Finding the strain along [010] under uniaxial stress that gives Si4SnC5 (Cm) a chosen band gap

We want the strain along [010] under uniaxial stress at which Si4SnC5 (Cm) has a band gap of 0.795 eV, within 0.010 eV. To find it, runs are made with PBEsol in VASP. Calculations can be run only at the following settings: -1, -0.5, 0, +0.5 and +1 %.

Starting at 0 %, we obtain 0.934 eV. This is above the target. With only one result, the direction is not yet known, so a second run at +1 % is needed. It yields 1.063 eV. The last two points, joined by a straight line, reach the target at about -1.08 %. The closest available setting, -1 %, gives 0.796 eV. The result falls within the tolerance, so no further runs are needed. In all, three runs were made.